This search determines the biaxial strain in the (11-20) plane that brings the in-plane stress of GeTe (R3m) to -1.067 GPa, within 0.200 GPa. Calculations use PBEsol and are performed in CP2K. Runs are available only at the following settings: -1.6, -0.8, +0.8 and +1.6 %.

The first run is made at +1.6 % and gives 1.312 GPa. The current result is too high. It is known that more stretching needs more tensile stress. Accordingly, +0.8 % is chosen next. Result: 0.678 GPa. Assuming a linear dependence between the last two runs gives -1.40 %. The closest setting available, -1.6 %, yields -1.538 GPa. A straight line through the last two runs reaches the target at about -1.09 %. The nearest available setting is -0.8 %, which gives -0.752 GPa. -1.6 % and -0.8 % are neighbouring settings, and the target of -1.067 GPa lies between their results. Neither result is within the tolerance. The closer one is obtained with -0.8 %: -0.752 GPa. Linear interpolation between the two results reaches the target at about -1.12 %.